We searched for the share of S replaced by Se that gave Na3SbS4 (I-43m) a mean nearest-neighbour distance of 2.6056 Å, within 0.0040 Å. The calculations used PET-OMat-S in UPET 0.3.1. We could run the calculations at 0, 25, 50, 75 and 100 % and at no other settings.

A first run at 75 % came out at 2.6217 Å. This was too high. With one run only, the direction was unknown. A run at 25 % gave 2.6059 Å. That fell within the tolerance. No further run was needed.